### Finding the strain along [1-100] under uniaxial stress that gives Sr3Ta2O8 (R-3m) its wanted volume per atom

For Sr3Ta2O8 (R-3m), we search for the strain along [1-100] under uniaxial stress that brings the volume per atom to 15.480 Å³, within 0.020 Å³. Each run uses PBEsol in VASP. The available runs use -2, -1, 0, +1 and +2 %, and nothing lies in between.

Starting at 0 %, we find 15.576 Å³. At this point the value is too high. The next run uses −1 %, because stretching a crystal usually gives it more volume, and it gives 15.523 Å³. From a straight line through the last two points, the target lies at about −1.8 %. The nearest setting, −2 %, gives 15.442 Å³. Neither −2 % nor −1 % reaches the target within the tolerance, although their results lie on either side of 15.480 Å³, and no setting exists between them. The search therefore reports −2 %, the closer of the two, with 15.442 Å³. Connecting the two results by a straight line gives about −1.5 % for the target.